The biaxial strain in the (0001) plane that gives Mo4Se7S (P3m1) a chosen effective hole mass

For Mo4Se7S (P3m1), the effective hole mass depends on biaxial strain in the (0001) plane. The aim is a value of 1.27 mₑ, within 0.03 mₑ. The calculations are done with rev-vdW-DF2 in VASP 6.6.1. The settings at which a calculation may be performed are restricted to -2, -1, 0, +1 and +2 %.

At 0 %, the first run yields 1.21 mₑ. Too low so far. One point cannot show the trend. The next run is at +1 %, and it gives 1.09 mₑ. The last change moved away from the target. The next run goes the other way, to −2 %. It yields 1.61 mₑ. One result is above the target, the other below. They come from −2 % and 0 %. The next run is at −1 %, and it yields 1.38 mₑ. The search ends without a match. −1 % and 0 % are neighbouring settings. Their results bracket 1.27 mₑ. Both miss the tolerance. 0 % comes closest, with 1.21 mₑ. Linear interpolation puts the target at about −0.4 %.